The task: find the volume per atom that gives Lu (Pm-3m) a pressure of -0.9 GPa, within 0.4 GPa. We calculate with r2SCAN in the unnamed plane-wave code. Only a fixed set of settings is available: 28.158, 31.997, 31.998, 33.277, 34.557 and 35.837 Å³.

We start at 31.998 Å³. The result is 0.0 GPa. Here a smaller volume means a higher pressure. Our result is too high, so 35.837 Å³ is the sensible next step. It yields -2.8 GPa. We draw a straight line through the last two results. It hits the target near 33.232 Å³. We run at 33.277 Å³, the closest setting, and get -1.0 GPa. This lies within the tolerance of the target, so the search ends.